# Selecting by minimum direct gap among crystals with the rock-salt structure

I sought, among 12 crystals with the rock-salt structure, a crystal with a minimum direct gap of 7.3 eV within 0.2 eV. The minimum direct gap was computed with G0W0@LDA in ABINIT 10.8.3, one candidate at a time. The atomic positions and cell shapes are those obtained by an earlier relaxation with PBEsol.

The following table shows the mean atomic mass for each candidate, known in advance.

| candidate | mean atomic mass (u) |
|---|---|
| YN | 51.5 |
| LiCl | 21.2 |
| LiI | 66.9 |
| LiBr | 43.4 |
| MgSe | 51.6 |
| NaF | 21.0 |
| NaBr | 51.4 |
| AgBr | 93.9 |
| CaO | 28.0 |
| KI | 83.0 |
| NaI | 74.9 |
| RbI | 106.2 |

For crystals with the rock-salt structure, previous results indicate that the minimum direct gap is mostly smaller when the mean atomic mass is higher. This tells me which candidate to take next. The search starts with MgSe. Its minimum direct gap is 3.6 eV. Since the value falls short of the target, the next candidate should have a lower mean atomic mass. I chose NaF (21.0 u) and obtained 11.1 eV. A linear estimate from the last two results places the target near a mean atomic mass of 36.5 u. The closest remaining candidate is LiBr (43.4 u), which gives 7.3 eV. This crystal is the one sought, and three runs were enough to find it.